For Fe2CoPd5 (P4/mmm), we search for the biaxial strain in the (100) plane that brings the volume per atom to 13.865 Å³, accepting any result within 0.020 Å³. All runs use EAM in LAMMPS 22 Jul 2025. Runs are available at -1.5, -0.75, 0, +0.75 and +1.5 % and at no other settings.

Starting at 0 %, we get a result of 13.655 Å³.

The value obtained so far is too low. Since stretching a crystal usually gives it more volume, the next run uses +1.5 %, which gives 13.868 Å³. With this result inside the tolerance, we stop after two runs.